Selecting from crystals that contain aluminium by shear modulus

The search covers 12 crystals that contain aluminium, and ends when a candidate with a shear modulus of 40.0 GPa, within 3.0 GPa, is found. Each SevenNet-l3i5 calculation is done in SevenNet. The formation energy of each candidate, known from earlier calculations, is listed below.

```
candidate             formation energy (eV/atom)
Zn2AlInO5 (P6_3/mmc)                       -1.91
AlInS3 (P6_3/mmc)                          -0.71
Hf2AlB2 (Cmmm)                             -0.77
Al4CoAg (R-3m)                             -0.29
Al2Co3Ru3 (P-6m2)                          -0.14
YSc4AlN6 (C2)                              -1.69
La2AlGaO6 (R-3)                            -2.99
Al2InSb2As (P3m1)                          -0.22
AlGa5P5N (Cm)                              -0.38
Al3Ga2Sb2P3 (R3m)                          -0.33
Y4AlGaN6 (Cm)                              -1.27
Al3GaInAs5 (Cm)                            -0.41
```

The choice is guided by earlier results for crystals that contain aluminium: in these, the shear modulus is mostly lower where the formation energy is higher. First, Al4CoAg is calculated: 26.6 GPa. This is too low, so a crystal with a lower formation energy is tried next: Hf2AlB2, whose formation energy is -0.77 eV/atom. It gives 91.3 GPa. A linear estimate from the last two results points to a formation energy of roughly -0.39 eV/atom. The closest remaining candidate is AlGa5P5N, at -0.38 eV/atom, which gives 39.1 GPa. The search is complete after three runs, as this is the crystal sought.